# Finding the pressure that gives CaZn2P2 (P-3m1) a prescribed minimum direct gap

Calculations with LDA in CP2K are used to determine the pressure at which the minimum direct gap of CaZn2P2 (P-3m1) equals 1.099 eV, within 0.020 eV. Calculations can be carried out at the following settings only: 0, 5, 10 and 20 GPa.

The search is begun at 0 GPa, where 0.987 eV is found. The first run was made at the extreme setting, and the value obtained is too low. Only settings on one side remain, so 5 GPa is taken next. It gives 1.110 eV. This value is accepted, as it lies within the tolerance of the target. From interpolation between the runs, the setting for exactly 1.099 eV is estimated to be about 4.55 GPa.